Our question is simple to state: what share of S replaced by Te brings the lattice parameter a of Ga2SeS (single layer) to 3.6666 Å, to within 0.0100 Å? Calculations with PBEsol in GPAW will tell us. Runs are available at 0, 33.3, 66.7 and 100 % and at no other settings.

Our starting point is 33.3 %, which gives 3.7421 Å. Since the value is too high and one run gives no direction, we probe at 100 %. This gives 3.9071 Å. Drawing a straight line through the last two results, we expect the target near 3 %. We run at 0 %, the closest setting we can use, and get 3.6697 Å. This result is close enough to the target, so the search stops after three runs.